Target maximum zone-centre phonon frequency without LO shift among crystals that contain oxygen

Here I try to find, out of 12 crystals that contain oxygen, one whose maximum zone-centre phonon frequency without LO shift is 669.90 cm⁻¹ within 30.00 cm⁻¹. Each candidate is calculated separately with r2SCAN in VASP.

The mean nearest-neighbour distance of each candidate is known from earlier calculations and is listed below.

| candidate | structure | mean nearest-neighbour distance (Å) |
|---|---|---|
| Sr4As2O | I4/mmm | 2.743 |
| Sr4P2O | I4/mmm | 2.699 |
| Sr2CaO3 | P-3m1 | 2.511 |
| Ca2CuO3 | Immm | 2.053 |
| GeCO4 | F-43m | 1.428 |
| BeO | P4_2/mnm | 1.614 |
| Hf2TiO6 | Immm | 2.120 |
| Mg2SnO4 | spinel | 2.002 |
| TeO3 | R-3c | 1.914 |
| Sc3AlO | Pm-3m | 2.372 |
| WO3 | P4/nmm | 1.829 |
| TiO2 | Pbcn | 1.881 |

For crystals that contain oxygen, a larger mean nearest-neighbour distance has mostly gone with a lower maximum zone-centre phonon frequency without LO shift in earlier results, and this guided my choice.

WO3 comes first, and its maximum zone-centre phonon frequency without LO shift is 1055.89 cm⁻¹.

Too high, so next comes Sc3AlO with a larger mean nearest-neighbour distance of 2.372 Å, giving 497.47 cm⁻¹.

Drawing a straight line through the last two results, I expect the target at a mean nearest-neighbour distance of about 2.204 Å. Hf2TiO6, with 2.120 Å, is nearest and gives 690.38 cm⁻¹.

This is the crystal I was looking for.